Goal: find among 9 films with (11-20) faces a crystal whose surface energy is 0.493 J/m², within 0.020 J/m². Each candidate was calculated separately with PET-OMat-S+D3(BJ) in UPET 0.3.1.

From earlier calculations we had the following values of mean nearest-neighbour distance for the candidates.

```
candidate,crystal structure,film,mean nearest-neighbour distance (Å)
CdHgTeS(11-20),R3m,6.5 Å,2.59
AlIn4Sb3As2(11-20),R3m,6.8 Å,2.68
GaInAsP(11-20),R3m,8.3 Å,2.42
Zn3CdSe2S2(11-20),P3m1,10.0 Å,2.38
Ga3AsP2(11-20),P3m1,7.8 Å,2.36
CdS(11-20),wurtzite,8.4 Å,2.49
Al3In2AsP4(11-20),R3m,6.0 Å,2.39
Ga2In3Sb2As3(11-20),R3m,8.8 Å,2.59
HgCdTe2(11-20),R3m,9.2 Å,2.79
```

Earlier results had shown that, for films with (11-20) faces, the mean nearest-neighbour distance and surface energy mostly move in opposite directions, a larger mean nearest-neighbour distance going with a lower surface energy. This informed the choice. For CdHgTeS(11-20), the first candidate, the result was 0.333 J/m². The value was below the target. We moved to a smaller mean nearest-neighbour distance and took CdS(11-20) (2.49 Å), which gave 0.507 J/m². So this was the crystal in question, found after two runs.